**Screening crystals of space group P6_3mc that contain carbon for a given bulk modulus**

The aim is to find which of 11 crystals of space group P6_3mc that contain carbon has a bulk modulus of 206.6 GPa, within 3.0 GPa. The bulk modulus is calculated for one candidate at a time with PET-MAD-S 1.6 in UPET.

Earlier calculations provide the volume per atom for all candidates, as listed below.

| candidate | volume per atom (Å³) |
|---|---|
| WSiC2 | 11.4 |
| MoSiC2 | 11.5 |
| SiSnC2 | 13.2 |
| TaSiC2 | 12.3 |
| SiPbC2 | 14.2 |
| LiCSN | 20.5 |
| NbSiC2 | 12.3 |
| TiGeC2 | 12.6 |
| SiC | 10.4 |
| VSiC2 | 10.9 |
| Ti2TaSiC2 | 12.3 |

Among crystals of space group P6_3mc that contain carbon, a larger volume per atom has mostly gone together with a lower bulk modulus in earlier results, and the choice was made accordingly. The search begins with MoSiC2, which gives 213.3 GPa. Since the value is too high, the next candidate should have a larger volume per atom. TaSiC2 (12.3 Å³) is chosen and gives 206.5 GPa. With this result the search is complete: this crystal is the one required.